Among 10 crystals that contain gallium, I looked for one with an effective hole mass of 0.856 mₑ, give or take 0.070 mₑ. Each candidate was calculated separately with LAK in VASP 6.6.1. The atomic positions and cells were relaxed with PBEsol first, and the calculations here were run on those structures.

Here is the band gap for each candidate, taken from earlier calculations:

| candidate | structure | band gap (eV) |
|---|---|---|
| Y2ScGaN4 | C2/m | 1.216 |
| YGa2InO6 | P-3m1 | 2.774 |
| Al3GaAg4O8 | R-3m | 1.955 |
| AlGaInAs3 | P3m1 | 1.009 |
| Ga2InBiO6 | P-3m1 | 1.567 |
| Ga3As2P | P6_3mc | 1.542 |
| AlGaBP3 | P3m1 | 1.569 |
| GaInBP3 | P3m1 | 0.690 |
| GaAgTe2 | I-42d | 0.973 |
| AlGa2AsP2 | P3m1 | 1.946 |

Among crystals that contain gallium, the earlier data show band gap and effective hole mass mostly rising together: a larger band gap usually means a larger effective hole mass. The choice of candidates follows that.

Starting with Ga3As2P, the calculated effective hole mass is 0.222 mₑ. Since the result is below the target, I picked a crystal with a larger band gap, Al3GaAg4O8 with 1.955 eV, and got 0.835 mₑ. This crystal fits 0.856 mₑ, which means the search is over after two runs.